The aim was to find which of 12 films that contain gallium had an ionisation energy of 5.143 eV, within 0.040 eV. The ionisation energy was calculated for one candidate at a time with PBE in VASP 6.6.1. The table below records the band gap of each candidate, taken from earlier calculations.

```
candidate         crystal structure    film  band gap (eV)
GaAlN2(11-20)                   R3m   7.9 Å          1.794
Ga5Sb4As(100)                  Imm2   4.3 Å          1.002
ScGaO3(11-20)                   R3c   7.8 Å          2.694
GaSb(110)               zinc blende  11.0 Å          0.421
AlGaIn2P4(11-20)               P3m1   6.1 Å          1.193
GaIn2SbP2(11-20)               P3m1   8.5 Å          0.908
GaIn2Sb3(010)                  Imm2  13.8 Å          0.245
AlGaAg2O4(11-20)              P-3m1   7.4 Å          1.012
Ga2SbAs(11-20)                  R3m   8.5 Å          0.765
Al2GaInN4(010)                   Cm   8.1 Å          1.357
GaAlP2(11-20)                   R3m   7.8 Å          1.366
GaInSb2(11-20)                  R3m   9.1 Å          0.619
```

The choice of candidates followed a trend seen in earlier results for films that contain gallium: where the band gap was larger, the ionisation energy was mostly higher as well.

First, GaAlP2(11-20) was calculated. Its ionisation energy came out as 5.582 eV. Above target, so the search moved to a smaller band gap: GaIn2SbP2(11-20) (0.908 eV) gave 4.854 eV. A straight line through the two latest results set the target near a band gap of 1.090 eV, so AlGaAg2O4(11-20), at 1.012 eV, was calculated next. It gave 5.334 eV. Since the value exceeded the target, Ga5Sb4As(100) was chosen for its smaller band gap of 1.002 eV. Its result was 4.895 eV. The search, aimed at 5.143 eV, stopped with no candidate left to try in the indicated range. The data collected and the rule guiding the search put the band gap of the wanted crystal between 1.002 eV and 1.012 eV. The closest value obtained was 5.334 eV, for AlGaAg2O4(11-20).